### Searching films that contain oxygen for a wanted ionisation energy

Here we search among 11 films that contain oxygen for one with an ionisation energy of 3.4 eV, within 0.2 eV. Each candidate is calculated in turn with vdW-DF-cx in SIESTA 5.4.2.

Earlier calculations provide the mean nearest-neighbour distance of every candidate. We collect them in the following table.

<table>
<tr><th>candidate</th><th>crystal structure</th><th>film</th><th>mean nearest-neighbour distance (Å)</th></tr>
<tr><td>Ba2SnO4(001)</td><td>I4/mmm</td><td>13.3 Å</td><td>2.2704</td></tr>
<tr><td>Al2CuAgO4(11-20)</td><td>P-6m2</td><td>7.3 Å</td><td>1.8760</td></tr>
<tr><td>InCuO2(11-20)</td><td>R3m</td><td>7.0 Å</td><td>1.9836</td></tr>
<tr><td>InGaZnO4(11-20)</td><td>R3m</td><td>6.6 Å</td><td>1.9576</td></tr>
<tr><td>ZnO(001)</td><td>rock salt</td><td>10.7 Å</td><td>2.1262</td></tr>
<tr><td>GeO2(100)</td><td>P4_32_12</td><td>10.0 Å</td><td>1.7866</td></tr>
<tr><td>ZnWO4(010)</td><td>P2/c</td><td>5.8 Å</td><td>1.8605</td></tr>
<tr><td>Ta2O5(010)</td><td>Cmmm</td><td>13.0 Å</td><td>1.9319</td></tr>
<tr><td>SiGeO4(010)</td><td>Cmmm</td><td>12.4 Å</td><td>1.8111</td></tr>
<tr><td>HfO2(100)</td><td>P4_2/nmc</td><td>7.1 Å</td><td>2.0120</td></tr>
<tr><td>ZrO2(010)</td><td>P2_1/c</td><td>7.9 Å</td><td>2.0265</td></tr>
</table>

Previous results for films that contain oxygen point to a simple trend, in which those with a larger mean nearest-neighbour distance mostly have a lower ionisation energy. The choice of candidates follows this trend.

Our first choice is Ta2O5(010). Its ionisation energy is 5.5 eV.

Too high, so we move to a larger mean nearest-neighbour distance and try ZnO(001) (2.1262 Å). Its result is 4.9 eV.

To bring the result down, we choose Ba2SnO4(001), whose mean nearest-neighbour distance is larger at 2.2704 Å. The calculation gives 3.5 eV.

This is the crystal we were looking for, and the search ends here.